## Selecting from crystals that contain cadmium by formation energy

Among 12 crystals that contain cadmium, we look for a formation energy of -1.157 eV/atom, to within 0.060 eV/atom, running LDA in SIESTA for one candidate after another.

Earlier calculations give the mean nearest-neighbour distance of each candidate:

```
candidate   structure  mean nearest-neighbour distance (Å)
Mg2ZnCdS4          Pm                                 2.39
In2Cd3O6          R3m                                 2.14
MgCdW2O8           P2                                 1.89
ZrInCdNi2        Cmmm                                 2.55
Cd4Te2SeS        P3m1                                 2.64
Li2CdAg3        P-3m1                                 2.64
Cd2SeS           P3m1                                 2.53
MgCdGe2As4        I-4                                 2.48
Mg2CdC3N6        C2/m                                 1.49
Cd3Te2Se         P3m1                                 2.68
CdPbTe2            Cm                                 3.04
Cd4Hg2SeS5       P3m1                                 2.52
```

Among crystals that contain cadmium, earlier results show that a larger mean nearest-neighbour distance mostly goes with a higher formation energy, and the choice follows this.

Starting with Cd3Te2Se gives -0.285 eV/atom. Too high. Turning to a smaller mean nearest-neighbour distance, the next candidate is In2Cd3O6 (2.14 Å), which gives -1.604 eV/atom. Linear estimate: a mean nearest-neighbour distance near 2.32 Å. The closest remaining candidate is Mg2ZnCdS4 at 2.39 Å, which yields -1.129 eV/atom. This is the crystal that was looked for. It meets -1.157 eV/atom, and the search needed three runs.